### Screening elastic constants C13 of crystals of space group P6/mmm that contain gallium

The aim is an elastic constant C13 of 34 GPa, within 3 GPa, among 8 crystals of space group P6/mmm that contain gallium. Each candidate gets its own PET-OMAD-S calculation in UPET 0.3.1.

From earlier runs, the mean nearest-neighbour distance of each candidate is as follows.

```json
[
  {"candidate": "SrGa2Ir3", "mean nearest-neighbour distance (Å)": 2.638},
  {"candidate": "SrGa2Au3", "mean nearest-neighbour distance (Å)": 2.764},
  {"candidate": "SrGa2Pt3", "mean nearest-neighbour distance (Å)": 2.674},
  {"candidate": "LaGa2", "mean nearest-neighbour distance (Å)": 2.742},
  {"candidate": "TaGa2", "mean nearest-neighbour distance (Å)": 2.629},
  {"candidate": "BaSrGa10", "mean nearest-neighbour distance (Å)": 2.824},
  {"candidate": "SrGa2Ag3", "mean nearest-neighbour distance (Å)": 2.790},
  {"candidate": "SrGa2", "mean nearest-neighbour distance (Å)": 2.791}
]
```

Among crystals of space group P6/mmm that contain gallium, a larger mean nearest-neighbour distance has mostly gone with a lower elastic constant C13 in earlier results, so the choice is made with that in mind. A first calculation on SrGa2 returns 23 GPa. Below target, so the next pick is SrGa2Au3, whose mean nearest-neighbour distance, 2.764 Å, is smaller. Result: 74 GPa. The two most recent results, joined by a straight line, point to a mean nearest-neighbour distance of roughly 2.785 Å. SrGa2Ag3, with 2.790 Å, is the nearest remaining candidate, and its calculation gave 52 GPa. Ending the search at this point. The runs made so far, read together with the search rule, place the mean nearest-neighbour distance of the wanted crystal between 2.790 Å and 2.791 Å. No candidate left untried has a mean nearest-neighbour distance in that interval. The nearest we came was SrGa2's value of 23 GPa.